Finding the pressure that sets the band gap of TaNbO5 (Pm)

At which pressure does the band gap of TaNbO5 (Pm) reach 2.24 eV, within 0.03 eV? r2SCAN+rVV10 calculations in VASP 6.6.1 are used to find out. Crystal structures were taken from earlier r2SCAN relaxations. Runs are available only at 0, 2.5, 5 and 10 GPa.

The search starts at 0 GPa, where the value is 2.16 eV. A run at one limit of the range gave a value that is too low. The search can only move inward from there. Next comes 5 GPa, with a result of 2.39 eV.

From the last two runs, a straight line places the target at roughly 1.7 GPa, so the nearest available setting, 2.5 GPa, is run next and gives 2.24 eV. This meets the target of 2.24 eV within the allowed deviation. No further runs are needed.